Sought here is a crystal among 14 crystals with the rock-salt structure with a maximum zone-centre phonon frequency without LO shift of 90 cm⁻¹, within 20 cm⁻¹. Values come from revTPSS in VASP, one candidate at a time.

Known values of the volume per atom, from earlier calculations, for each candidate:

```
candidate  volume per atom (Å³)
ZrN                      12.029
PbS                      26.268
MgO                       9.438
YAs                      24.343
LuS                      19.117
BaO                      21.752
TiC                      10.092
CaO                      14.061
HfN                      11.473
AlN                       8.339
ScN                      11.505
LuTe                     26.773
YSb                      29.266
CdO                      13.231
```

Earlier results for crystals with the rock-salt structure show that those with a larger volume per atom mostly have a lower maximum zone-centre phonon frequency without LO shift. This guides the choice.

1. A first calculation, for CaO, returns 304 cm⁻¹.
2. That is too high, so a crystal with a larger volume per atom is next: PbS, whose volume per atom is 26.268 Å³. It gives 77 cm⁻¹.

That matches the target of 90 cm⁻¹, so this is the crystal the search was looking for. Total: two runs.